The aim is the thickness of a film with (0001) faces that brings the mean nearest-neighbour distance of Ga3Pt2 (P-3m1) to 2.5819 Å within 0.0010 Å. The calculations use MACE-MPA-0 in MACE. Calculations are available only at 5.2, 10.4, 15.6 and 20.9 Å.

At 10.4 Å, the first calculation yields 2.5996 Å. A single run leaves the direction open, and the value is above the target. We therefore calculate at 20.9 Å as well and obtain 2.5719 Å.

With the target bracketed by 10.4 Å and 20.9 Å, the next calculation is at 15.6 Å, yielding 2.5823 Å. With this, the search for 2.5819 Å is complete after three runs.